Determination of the share of La replaced by Y at which LaAlO3 (cubic perovskite) attains a specified density

The task is to find the share of La replaced by Y at which LaAlO3 (cubic perovskite) has a density of 5.34 g/cm³, to within 0.05 g/cm³. The answer is sought through PBE calculations in VASP. Results can be obtained at 0, 25, 50, 75 and 100 % and at no other setting.

The first calculation, at 0 %, yields 6.42 g/cm³. At the extreme setting used first, the value was too high. This leaves only the settings on one side to be tried. The run at 50 % gives 5.89 g/cm³. Further along in the same direction, at 100 %, the result is 5.32 g/cm³. This falls within the tolerance of the target, so the search ends.